We want the mean nearest-neighbour distance of In4TeSe2S (R3m) to be 2.663 Å, within 0.001 Å. The question is which biaxial strain in the (0001) plane gives this. Calculations with PBE+D3(BJ) in VASP 6.6.1 answer it. The allowed settings are -2.25, -1.5, -0.75 and 0 %. We cannot run a calculation at any other setting.

We start at 0 %. The result is 2.681 Å. We have a value that is too high. It is known that stretching a crystal usually moves its atoms apart. This points to −1.5 % as the next setting. That run gives 2.668 Å.

Draw a straight line through the last two results. It meets the target near −2.08 %. We run at −2.25 %, the closest setting. The result is 2.662 Å. This is within the tolerance, so the search ends.

The next table sums up every run described above. The order is the order of the runs.

```json
[
  {"strain (%)": 0, "mean nearest-neighbour distance (Å)": 2.681},
  {"strain (%)": -1.5, "mean nearest-neighbour distance (Å)": 2.668},
  {"strain (%)": -2.25, "mean nearest-neighbour distance (Å)": 2.662}
]
```